For MgSiO3 (R-3) we search for the strain along [0001] under uniaxial stress that gives a transverse strain of −0.227 % within 0.030 %. Each run is a PBEsol calculation in the unnamed plane-wave code. The setup allows runs at -2, -1, +1 and +2 % and at nothing in between.

The first run, at −1 %, gives 0.139 %. The current result is too high. It helps to recall that a crystal that is stretched in one direction usually shrinks across it. Following that, we moved to +1 %, with a result of −0.128 %. A straight line through the last two runs reaches the target at about +1.7 %. The nearest setting we can use is +2 %, and it gives −0.244 %. The result lies within the tolerance, and we stop the search at this point.